The question was at which biaxial strain in the (001) plane the Drude plasma energy of TiSi2 (Fddd) reached 5.215 eV, within 0.010 eV. It was answered with PBEsol calculations in VASP 6.6.1. Runs were available for -2, -1, 0, +1 and +2 %, and only for these.

A first run was made at −1 %. It gave 5.184 eV.

Too low so far. The direction could not be told from one run, so a run at −2 % was added, which gave 5.220 eV.

This was within the tolerance, and the search ended after two runs.

Exactly 5.215 eV corresponded to about −1.86 %, by interpolation between the runs.